Among 12 films with (101) faces, the aim was to find one whose work function is 5.173 eV, give or take 0.100 eV. Each candidate was calculated in turn with PBE, using VASP 6.6.1.

Earlier calculations already give us the mean nearest-neighbour distance for every candidate, listed here:

```json
[
  {"candidate": "CoNiSi4(101)", "crystal structure": "P4/mmm", "film": "6.2 Å", "mean nearest-neighbour distance (Å)": 2.295},
  {"candidate": "CuO(101)", "crystal structure": "P4_2/mmc", "film": "10.3 Å", "mean nearest-neighbour distance (Å)": 1.901},
  {"candidate": "MgZnPd2(101)", "crystal structure": "–", "film": "9 Å, Mg at the surface", "mean nearest-neighbour distance (Å)": 2.632},
  {"candidate": "La2InNi2(101)", "crystal structure": "P4/mbm", "film": "3.5 Å", "mean nearest-neighbour distance (Å)": 2.632},
  {"candidate": "Na2Au(101)", "crystal structure": "I4/mcm", "film": "11.2 Å", "mean nearest-neighbour distance (Å)": 2.955},
  {"candidate": "In3Ag2Au(101)", "crystal structure": "–", "film": "9 Å, Au at the surface", "mean nearest-neighbour distance (Å)": 2.849},
  {"candidate": "TiMo5(101)", "crystal structure": "P4/mmm", "film": "12.0 Å", "mean nearest-neighbour distance (Å)": 2.646},
  {"candidate": "Ce2BiO2(101)", "crystal structure": "I4/mmm", "film": "3.9 Å", "mean nearest-neighbour distance (Å)": 2.403},
  {"candidate": "Ni2Pd(101)", "crystal structure": "I4/mmm", "film": "5.2 Å", "mean nearest-neighbour distance (Å)": 2.461},
  {"candidate": "SrNi2As2(101)", "crystal structure": "I4/mmm", "film": "11.6 Å", "mean nearest-neighbour distance (Å)": 2.490},
  {"candidate": "Sn(101)", "crystal structure": "I4/mmm", "film": "11.0 Å", "mean nearest-neighbour distance (Å)": 3.267},
  {"candidate": "Al10Cu3Ir2(101)", "crystal structure": "–", "film": "10 Å, Ir at the surface", "mean nearest-neighbour distance (Å)": 2.487}
]
```

Within films with (101) faces, earlier results point to a smaller work function for those with a larger mean nearest-neighbour distance in most cases, so I used that as a guide.

1. Na2Au(101) was calculated first and gave a work function of 2.808 eV.
2. Since the result is below the target, I picked CoNiSi4(101), whose mean nearest-neighbour distance is smaller, at 2.295 Å. It came out at 4.994 eV.
3. Being below the target, this pointed towards a smaller mean nearest-neighbour distance, so I took CuO(101) next, with a mean nearest-neighbour distance of 1.901 Å, and got 5.449 eV.

I've come to the end of the search without finding a match. Going by the results so far and the rule we've been searching by, the crystal we want should have a mean nearest-neighbour distance between 1.901 Å and 2.295 Å, but none of the candidates I haven't yet tried falls in that range. Over three runs in all, the nearest I got was CoNiSi4(101), at 4.994 eV.